At which biaxial strain in the (100) plane does the density of FeCoNiPd (Pmmm) come to 9.41 g/cm³, within 0.01 g/cm³? This is determined here by calculations with CHGNet 0.3.0, carried out in the chgnet package. Runs can be performed at -3, -1.5, 0, +1.5 and +3 %, and at no settings in between.

Starting from -1.5 %, the first result is 9.52 g/cm³.

At this point the result is too high. It is known that stretching a crystal usually lowers its density. This points the search toward +1.5 %, where the value is 9.41 g/cm³.

Since this falls within the tolerance, the search is finished.